Runs with PBEsol in VASP determine at which biaxial strain in the (001) plane the in-plane stress of Ga2InAs3 (I-4m2) comes to -0.866 GPa, within 0.200 GPa. Runs are possible only at the following settings: -1.6, -0.8, +0.8 and +1.6 %.

The search starts at +1.6 %, with a result of 1.432 GPa. So far the result is too high, and because more stretching needs more tensile stress, the search moves to +0.8 %: 0.750 GPa.

The last two runs, joined by a straight line, put the target at about -1.10 %. The run at -0.8 %, nearest available, gives -0.795 GPa. That is close enough to the target, so the search stops here.